The aim is to find which of 10 crystals that contain arsenic has a formation energy of -0.2373 eV/atom within 0.0100 eV/atom. Calculations with PBE in Quantum ESPRESSO treat the candidates one after the other. The candidates and their known mean atomic mass are as follows.

```
candidate     structure  mean atomic mass (u)
La4Zn8As3PC4       I4mm                 69.12
AlGaIn4As5P          Cm                 80.13
In3AsP2          C222_1                 80.22
Al2GaSb2As         Imm2                 73.69
Al4Ga3As6P           Cm                 56.97
VAsO4              Cmcm                 31.64
Al3InAsP3          Pmm2                 45.45
AlGa5As6             Cm                 68.76
Ge3Sn3As8            R3                 83.81
Ga4SbAsP2            Cm                 67.19
```

In earlier results for crystals that contain arsenic, crystals with a higher mean atomic mass mostly show a higher formation energy. The search relies on this trend. Our first calculation, for AlGaIn4As5P, gives -0.2840 eV/atom. Since the result is too low, the next candidate has a higher mean atomic mass. In3AsP2 (80.22 u) gives -0.2356 eV/atom. With this result inside the tolerance, the search identifies this crystal and concludes after two runs.